Runs with SCAN in VASP 6.6.1 are used to determine the pressure at which AlRu (CsCl type) has a mean nearest-neighbour distance of 2.560 Å, within 0.001 Å. Runs can be carried out at 0, 2, 4 and 6 GPa, and nowhere in between.

At 0 GPa, the first calculation gives 2.567 Å. At this stage the result is too high. It is known that pressure usually brings the atoms closer together, so the search moved to 2 GPa, which gave 2.560 Å. This meets the target within the tolerance, so the search is complete after two runs.